A crystal with a target maximum zone-centre phonon frequency without LO shift from a set of crystals of space group P-3m1

One candidate at a time, SevenNet-0 calculations in SevenNet 0.13.0 give the maximum zone-centre phonon frequency without LO shift of 9 crystals of space group P-3m1, until one reaches 149 cm⁻¹ within 20 cm⁻¹.

The bulk modulus of each candidate is known from earlier calculations:

```
candidate  bulk modulus (GPa)
YScAl2O6                  181
Hf2MoN3                   270
YTiAl2O6                  179
CoAu5Sn6                   77
Al6CoNi2                  130
Cu5Au3Sb8                  82
Mn3CdTe4                   35
Ce2ZrS6                    80
MnCr2As3                   67
```

The choice is guided by earlier results for crystals of space group P-3m1: where the bulk modulus is higher, the maximum zone-centre phonon frequency without LO shift is mostly higher as well. The first candidate is YScAl2O6, with a maximum zone-centre phonon frequency without LO shift of 807 cm⁻¹. This is too high, so a crystal with a lower bulk modulus is next: Mn3CdTe4, at 35 GPa. It gives 135 cm⁻¹. The result is within tolerance, and the search ends with this crystal after two runs.